We calculate the minimum optical phonon frequency of 12 crystals that contain boron with r2SCAN in VASP 6.6.1, one candidate at a time, until one comes within 9.00 cm⁻¹ of 107.55 cm⁻¹.

Each candidate's volume per atom is known from previous calculations and is listed below.

| candidate | structure | volume per atom (Å³) |
|---|---|---|
| ScB2 | P6/mmm | 10.099 |
| CrB | Cmcm | 8.227 |
| InB3N4 | P-43m | 8.070 |
| GaB2As3 | Imm2 | 16.366 |
| In3BAs2P2 | Pmm2 | 22.877 |
| InBP2 | P3m1 | 18.142 |
| InBSbAs | R3m | 23.237 |
| Sc2BC2 | I4/mmm | 11.912 |
| BSbP2 | P3m1 | 18.180 |
| B2PN | P3m1 | 8.785 |
| AlGaB2N4 | R3m | 8.396 |
| ThB6 | Pm-3m | 9.910 |

Earlier results for crystals that contain boron show that those with a larger volume per atom mostly have a lower minimum optical phonon frequency. This guides which candidate to try next.

The first candidate is AlGaB2N4, and its minimum optical phonon frequency comes out at 139.63 cm⁻¹. The result is above the target. Next is ThB6, whose volume per atom is larger at 9.910 Å³, and it comes out at 180.39 cm⁻¹. With ThB6, the result moved away from the target. The volume per atom is a useful guide here, but not a complete one. We need to come down, so we try Sc2BC2, whose volume per atom of 11.912 Å³ is larger. The calculation gives 212.44 cm⁻¹. The rule of thumb did not hold for Sc2BC2, whose result moved away from the target. So volume per atom alone does not decide it. We need to come down, so we try GaB2As3, whose volume per atom of 16.366 Å³ is larger. The calculation gives 107.65 cm⁻¹. This is the crystal we were looking for, and the search ends here.